Dependence of the mean nearest-neighbour distance of Al2O3 (R-3c) on the biaxial strain in the (0001) plane

At what biaxial strain in the (0001) plane does the mean nearest-neighbour distance of Al2O3 (R-3c) come to 1.796 Å, within 0.002 Å? To find out, calculations were run with rigid-ion Morse in LAMMPS. Calculations are available only at the settings -3.6, -2.4, -1.2 and 0 %.

The initial run is made at 0 % and gives 1.816 Å.

At this stage the value was too high. It is known that stretching a crystal usually moves its atoms apart. The search therefore turned to -1.2 %, and the result was 1.806 Å.

A straight line fitted to the previous two runs crosses the target at about -2.4 %. The next calculation uses the closest available setting, -2.4 %, and yields 1.796 Å.

Since this value is within the tolerance of the target value, no further runs are needed.